For In4SbAs2P (Pmm2), we look for the share of In replaced by Al that brings the lattice parameter b to 8.67 Å, within 0.03 Å. Each setting is calculated with MACE-MPA-0, using MACE. Possible runs are restricted to the settings 0, 25, 50, 75 and 100 %.

The first run, at 100 %, gives 8.17 Å.
First run: extreme setting, value too low. Only the settings on one side remain, so 50 % comes next. Result: 8.48 Å.
From the last two results, a straight line meets the target at roughly 19 %. The run at 25 %, the closest available, gives 8.68 Å.
The result falls within the tolerance. No further runs are needed.

Below is the full list of runs, in the same order as they were made.

```
share replaced (%)  b (Å)
100                  8.17
50                   8.48
25                   8.68
```